**Locating the share of S replaced by Se that yields the required lattice parameter c in TiS (NiAs type)**

This entry records a search for the share of S replaced by Se that brings the lattice parameter c of TiS (NiAs type) to 6.4170 Å, with a tolerance of 0.0020 Å. Each run uses r2SCAN+SOC in the unnamed code. Results can only be obtained for 0, 4.17, 6.25 and 12.5 %.

The first run, at 6.25 %, gives 6.4377 Å.

As the result is too high and the direction is not yet known, a further run is made at 12.5 %. This gives 6.4507 Å.

The last step went the wrong way, so the next run is at 4.17 %, on the other side. It gives 6.4319 Å.

Still short of the target, though in the right direction. Going further, to 0 %, gives 6.4173 Å.

This meets the target within the tolerance, so the search is complete after four runs.